# Screening films with (110) faces for a target electron affinity

Which of 10 films with (110) faces has an electron affinity of 3.96 eV, to within 0.06 eV? Each candidate is calculated in turn with PBE in Quantum ESPRESSO 7.5. Structural relaxation was carried out separately, with PBEsol, before these values were calculated.

The band gap of each candidate, known from earlier calculations, is listed below.

```
candidate       crystal structure                     film  band gap (eV)
GaAs(110)             zinc blende                    8.0 Å          0.991
Pb5Te2Se3(110)               C2/m                    8.3 Å          0.939
Si4PN3O2(110)                   –    9 Å, P at the surface          1.948
AlAs(110)                       –  14 Å, As at the surface          0.815
AlIn2N3(110)                    –  11 Å, Al at the surface          0.336
ZnS(110)              zinc blende                    7.6 Å          2.542
Sc3AlInN5(110)               I4mm                    8.9 Å          0.860
AlN(110)                        –   9 Å, Al at the surface          1.052
Sn2IF3(110)                  Cmcm                   12.2 Å          2.705
GaInP2(110)                 I-42d                    8.0 Å          1.316
```

Candidates are picked using a trend seen in earlier results for films with (110) faces, where a larger band gap mostly goes with a smaller electron affinity.

The search starts with AlIn2N3(110), which gives 4.90 eV. As the result is too high, the search moves to a larger band gap, choosing GaInP2(110) (1.316 eV). This gives 3.98 eV. This crystal is therefore the one that was looked for, and no further candidates need checking.